## Looking for a crystal with a chosen volume per atom among crystals of three elements

In this part I wanted to find out which of 13 crystals of three elements has a volume per atom of 23.249 Å³, within 0.600 Å³. I calculated the volume per atom for one candidate at a time with PET-MAD-S 1.6 in UPET 0.3.1. Since the mean atomic mass was already available for all candidates, I collected it in this table.

```
candidate  structure  mean atomic mass (u)
SiGeO4          Pmmm                    27
Ga4SbAs3        Amm2                    78
Y2TlP3         P-6m2                    79
GeSn5N8          I-4                    56
AlGa4Sb5        Imm2                    91
GaIn3P4           Cm                    67
Cs3Tl2Cl5     P4/mmm                    98
Cd6Se5S         P3m1                    92
YRu2Si2       I4/mmm                    69
K2ClF         P4/mmm                    33
Pb2SeS          R-3m                   131
CaZn2Cu3        Cmmm                    60
Al3Ga2As5        R3m                    60
```

My choice was guided by a trend in earlier results for crystals of three elements: those with a higher mean atomic mass mostly also have a larger volume per atom.

1. The first candidate I calculated was SiGeO4, and its volume per atom came out as 8.563 Å³.
2. The value was too low. I therefore picked AlGa4Sb5, with a higher mean atomic mass of 91 u, and got 29.039 Å³.
3. The straight line through the two most recent results meets the target at a mean atomic mass of about 73 u. The nearest candidate still left was YRu2Si2 (69 u), which gave 16.423 Å³.
4. Using the last two results for a linear estimate, I expected the target at a mean atomic mass of about 81 u. Among the remaining crystals, Y2TlP3 with 79 u was the nearest, and its result was 23.577 Å³.

This crystal is the one I was looking for, so the search ended there.